## The surface energy of films with (100) faces that contain tungsten compared with a target value

Using PET-OMat-S in UPET 0.3.1, we calculate the surface energy of 11 films with (100) faces that contain tungsten one by one until one reaches 3.29 J/m², within 0.07 J/m². Previous calculations provide the mean nearest-neighbour distance of each candidate. They are listed in the table below.

```
candidate       crystal structure    film  mean nearest-neighbour distance (Å)
NbW8(100)                  I4/mmm  19.0 Å                                2.709
CuW(100)                   P4/nmm   9.5 Å                                2.500
W3Si4Ge2(100)                Fmm2   9.2 Å                                2.563
TaWMo(100)                   Fmm2   7.9 Å                                2.637
WSnO4(100)                   Cmmm  10.2 Å                                1.973
W4Mo(100)                    C2/m   6.4 Å                                2.609
WMoSi4(100)                  C2/m  11.7 Å                                2.562
WMo2(100)                    Fmmm   7.8 Å                                2.635
VWO4(100)                    Cmmm  13.3 Å                                1.936
WMoSi2Ge2(100)               C2/m   4.0 Å                                2.553
W3Mo2(100)                   C2/m   6.5 Å                                2.600
```

To choose among the candidates, we use what earlier results for films with (100) faces that contain tungsten show: a larger mean nearest-neighbour distance mostly comes with a higher surface energy.

1. First calculated is W4Mo(100), and the result is 3.50 J/m².
2. The value is too high. A smaller mean nearest-neighbour distance should help, so WMoSi2Ge2(100) (2.553 Å) is next. Its result is 1.59 J/m².
3. Joining the last two results by a straight line, the target falls at a mean nearest-neighbour distance of roughly 2.603 Å. Among those left, W3Mo2(100) with 2.600 Å is nearest, and its result is 3.45 J/m².
4. A linear estimate from the last two results places the target near a mean nearest-neighbour distance of 2.596 Å. The closest remaining candidate is W3Si4Ge2(100), at 2.563 Å. It gives 1.81 J/m².

After four runs, the search ends without a match. The results so far and the rule that guided the search place the wanted crystal at a mean nearest-neighbour distance between 2.563 Å and 2.600 Å, yet none of the untried candidates falls in that range. The closest result was that of W3Mo2(100), at 3.45 J/m².